At which pressure does the band gap of AlGa2BN4 (Cm) reach 3.081 eV, within 0.005 eV? HSE06 calculations in the unnamed code answer this. All crystal structures are those relaxed with rVV10 before the present runs. Calculations are available only at 0, 1.5, 3, 4.5 and 6 GPa.

At 0 GPa, the starting point, the result is 3.108 eV. Because the first run, at the end of the range, gave too high a value, all remaining candidates lie on one side. The next is 3 GPa, with a result of 3.060 eV.

A linear estimate through the last two points gives about 1.7 GPa, so the next run is at 1.5 GPa. It yields 3.079 eV. The result lies within the tolerance, and the search stops here.